The question addressed here is which biaxial strain in the (100) plane brings the minimum direct gap of SiGeN2O (Cm) to 3.36 eV, to within 0.01 eV, and it is answered by a series of PBE calculations with CP2K 2026.2. The setup permits computations at -2.4, -1.6, -0.8 and 0 %, and no further settings are included in the series.

We begin at 0 %, where the calculation yields 3.26 eV. With the first run placed at the outermost setting and its result below the target, every remaining candidate lies on one side. The next step is -1.6 %, and it gives 3.45 eV. Fitting a straight line to the last two results suggests a setting of about -0.84 %. The run at -0.8 %, which is closest to this estimate, gives 3.36 eV. Since this falls inside the tolerance, the search ends, after three runs in total.

The complete sequence of runs, from the first to the last, is given in the following table.

```
strain (%)	minimum direct gap (eV)
0	3.26
-1.6	3.45
-0.8	3.36
```